At what pressure does CoRhAs (P-62m) have a volume per atom of 13.53 Å³, within 0.02 Å³? MACE-MPA-0 runs in MACE are used to find out. At 0, 2, 4 and 6 GPa a run is possible, and at no other setting.

Starting at 0 GPa yields 13.94 Å³. The value so far is too high. Since pressure lowers the volume per atom, the next setting is 4 GPa. It gives 13.66 Å³.

The last two results, joined by a straight line, point to about 5.9 GPa. At 6 GPa, the closest setting, the value is 13.53 Å³. Here the search ends, since the result is within the tolerance.